Here we search for an effective hole mass of 1.1 mₑ, within 0.1 mₑ, among 14 crystals that contain chlorine. Candidates are calculated one at a time with PBEsol in CP2K 2026.2. The structures used here come from an earlier relaxation with r2SCAN. The table below lists the band gap for each candidate, taken from earlier calculations.

| candidate | structure | band gap (eV) |
|---|---|---|
| Cs2TeICl5 | I4mm | 2.165 |
| CsAlBr2Cl2 | R3m | 0.832 |
| Rb2Au2ICl5 | P1 | 0.551 |
| Rb2AgBiCl6 | Fm-3m | 1.585 |
| Rb2YAgCl6 | Fm-3m | 3.414 |
| Rb3W2Cl9 | P6_3/mmc | 1.244 |
| Rb3Cr2Cl9 | P6_3/mmc | 1.560 |
| Rb2AgSbCl6 | Fm-3m | 1.119 |
| Rb2Au2I3Cl3 | P1 | 0.374 |
| Cs2InAgCl2F4 | I4/mmm | 1.972 |
| Cs2InAgClF5 | I4mm | 1.790 |
| Cs2TeI3Cl3 | Fmm2 | 1.610 |
| CsLuBr2Cl2 | R3m | 4.154 |
| RbAuCl3 | C2/m | 0.805 |

We pick candidates with one trend in mind. In earlier results for crystals that contain chlorine, a larger band gap mostly came with a larger effective hole mass.

Our first run is for Rb2Au2I3Cl3, which gives 0.2 mₑ. That is too low, so the next candidate should have a larger band gap: Rb3W2Cl9, with 1.244 eV. It gives 1.7 mₑ. Fitting a straight line through the last two results, the target lies near a band gap of 0.896 eV. So we try CsAlBr2Cl2, with a band gap of 0.832 eV, and obtain 1.1 mₑ. That meets the target of 1.1 mₑ within the tolerance, so this is the crystal we wanted.